Which of 14 crystals of space group P4mm has a Young's modulus of 121.33 GPa, within 6.00 GPa? The Young's modulus is calculated with PET-OMAD-S in UPET, one candidate at a time. Volume per atom for each candidate, from earlier calculations:

| candidate | volume per atom (Å³) |
|---|---|
| Ti2ZnN2 | 14.508 |
| Hf2Si2PCl | 16.518 |
| KNaAl2Ge2 | 23.460 |
| Ti2CuAg | 15.117 |
| NaTi2PC | 18.770 |
| YMg2AsC | 18.128 |
| Na2Zn2SiSe | 20.392 |
| YMg2PC | 17.784 |
| KNaMg2As2 | 24.733 |
| Ca6As2Br3Cl3 | 27.497 |
| Ti2Ge2SeS | 15.938 |
| Ta2CuRu | 15.066 |
| Hf2CdAg | 19.858 |
| Hf2Zn3Rh3 | 15.312 |

Among crystals of space group P4mm, a larger volume per atom has mostly gone with a lower Young's modulus in earlier results, and the choice follows this.

1. For Ti2Ge2SeS, tried first, the Young's modulus comes out at 175.48 GPa.
2. Above the target, so a larger volume per atom is needed: Hf2CdAg, at 19.858 Å³, gives 112.92 GPa.
3. A linear estimate places the target near a volume per atom of 19.331 Å³. Of the remaining candidates, NaTi2PC (18.770 Å³) is closest and yields 53.14 GPa.
4. NaTi2PC contradicts the rule of thumb, moving away from the target. The volume per atom is not all that counts, and the search goes on. To bring the value up, the next candidate needs a smaller volume per atom. That is Hf2Si2PCl, with 16.518 Å³, which gives 202.38 GPa.
5. A straight line through the last two results puts the target at a volume per atom of about 17.741 Å³. Nearest among those left is YMg2PC (17.784 Å³), which gives 125.13 GPa.

This is the crystal sought. The search took five runs.